# Tuning the ionisation energy of AlSb (zinc blende) by thickness of a film with (110) faces

The ionisation energy of AlSb (zinc blende) should reach 5.09 eV within 0.01 eV. The thickness of a film with (110) faces is varied to find the point. Method: SCAN, program: VASP 6.6.1. Before these calculations, the geometries were relaxed with r2SCAN. Calculations can be done for 6.6, 8.8, 11 and 13.2 Å and for no other settings.

Run 1, at 6.6 Å: 5.13 eV.

Run one was at an extreme setting. The value was above the target. Only one direction is left to search. 8.8 Å was tried next. Result: 5.09 eV.

This is close enough. The search is complete after two runs.